This experiment determines, with PBEsol in VASP, the strain along [010] under uniaxial stress at which Li2TaNbO6 (C2) has a density within 0.008 g/cm³ of 5.293 g/cm³. Only the settings 0, +1.2, +2.4 and +3.6 % are available for the calculations.

At 0 % the first result is 5.349 g/cm³. At this stage the result is too high, and stretching a crystal usually lowers its density. Setting +2.4 % is therefore run next. It gives 5.246 g/cm³. A straight line through the last two runs reaches the target at about +1.3 %. The nearest available setting is +1.2 %, which gives 5.298 g/cm³. This is within the tolerance, and the search ends.

The table below records every run in the sequence in which it was made.

| strain (%) | density (g/cm³) |
|---|---|
| 0 | 5.349 |
| 2.4 | 5.246 |
| 1.2 | 5.298 |